Question: at which pressure does the lattice parameter a of SrTi2PbO6 (P4/mmm) reach 5.50 Å, within 0.01 Å? Answered by calculations with PBE in VASP 6.6.1. Only the following settings are open for runs: 0, 5, 10 and 20 GPa.

The first calculation, at 0 GPa, yields 5.59 Å. The value is too high. Pressure usually shortens the lattice parameters, so the search moves to 5 GPa, which gives 5.54 Å. A linear estimate gives about 9.0 GPa. Run at 10 GPa, nearest possible: 5.50 Å. The target was 5.50 Å, and this result is within tolerance. Done.